VASP 6.6.1 calculations with PBEsol guide the search. The target is a density of states near the Fermi level of 0.193 states/eV per atom for HfSn3S8 (single layer), within 0.006 states/eV per atom. We vary the share of S replaced by Te. The runs exist for 25, 50, 75 and 100 %, and for no other settings.

The first run, at 50 %, gives 0.209 states/eV per atom. The value is too high. One run does not show which way to go, so we try 75 %. It gives 0.336 states/eV per atom. The step makes things worse. We reverse and try 25 %. This gives 0.180 states/eV per atom. Two neighbouring settings, 25 % and 50 %, enclose the target of 0.193 states/eV per atom. Still, both results miss the tolerance, and no setting lies between them. We take 25 % as the closest, at 0.180 states/eV per atom. The straight-line estimate for the target is about 36 %.

The table lists every run above in the order it was made.

```
share replaced (%)  DOS within 0.4 eV of the Fermi level (states/eV per atom)
50                                                                      0.209
75                                                                      0.336
25                                                                      0.180
```